**Finding the pressure that gives Al3Ga3Cu2 (P-4m2) a chosen mean nearest-neighbour distance**

Calculations with PBEsol, run in GPAW, can tell us at which pressure the mean nearest-neighbour distance of Al3Ga3Cu2 (P-4m2) comes to 2.6294 Å, within a tolerance of 0.0060 Å. It helps to keep in mind that the calculations cover just 0, 5, 10 and 20 GPa, and nothing beyond these settings.

Starting at 0 GPa, the calculation returns 2.7510 Å.
With the current result too high, physics offers a clear hint: pressure usually brings the atoms closer together. Following that hint, the search moves to 5 GPa, which gives 2.7117 Å.
Following a straight line through the latest two runs leads to roughly 15.5 GPa. At 20 GPa, the closest setting, the value is 2.6264 Å.
With 2.6264 Å at 20 GPa, the 2.6294 Å target is met after three runs.